The goal is a crystal with an ionisation energy of 8.806 eV, within 0.070 eV. The candidates are 14 films with (010) faces. We compute them one after another with HSE06@PBE in GPAW. The crystal structures were relaxed beforehand with PBE. Known values of the band gap, from earlier calculations, are listed for each candidate in the table.

```
candidate        crystal structure                     film  band gap (eV)
Al6As5P(010)                    Cm                    6.0 Å           1.03
Al2O3(010)                    Pnnm                    9.7 Å           4.91
Al2InP2N(010)                    –   12 Å, N at the surface           1.07
GaAlN2(010)                     Cm                    4.8 Å           2.74
Al2GaAs3(010)                    –  12 Å, As at the surface           1.70
AlGa5P6(010)                    Cm                   11.7 Å           1.84
LiSbSe2(010)                    Cm                    8.6 Å           0.82
Mg3Zn2O5(010)                 Immm                    8.6 Å           4.03
ZnCdHgS3(010)                   Cm                    4.1 Å           2.86
AlGa4As5(010)                   Cm                    6.1 Å           0.92
Ga3In2P5(010)                   Cm                    4.0 Å           2.57
ZnSiN2(010)                 Pna2_1                    6.3 Å           3.67
Ge2SnTe3(010)                   Cm                    6.5 Å           0.84
AlGa2SbAs2(010)                 Cm                    4.2 Å           2.16
```

Previous results on films with (010) faces indicate that the ionisation energy is mostly higher where the band gap is larger. The search relies on this trend.

We start with Al2GaAs3(010), which gives 5.543 eV. The result is too low. We therefore pick a crystal with a larger band gap: Al2O3(010), at 4.91 eV. It gives 8.808 eV. The target, 8.806 eV, is thus met by this crystal. In total the search took two runs.